## On the share of Se replaced by S needed for a given mean nearest-neighbour distance in Pd2TeSe3 (single layer)

For Pd2TeSe3 (single layer), the aim is a mean nearest-neighbour distance of 2.45 Å, within 0.01 Å, and the share of Se replaced by S needed for it is sought through calculations with PET-OMAD-S in UPET 0.3.1. Runs could be performed at 0, 33.3, 66.7 and 100 % and at no other settings.

The first run, at 100 %, gives 2.27 Å.

With the first run placed at the extreme end of the range and its result too low, the search could only move in one direction. 33.3 % was therefore tried next, giving 2.37 Å.

Although the last step moved in the right direction, it fell short, and a run further on at 0 % gives 2.45 Å.

Since this is within the tolerance of the target value, the search was complete after three runs.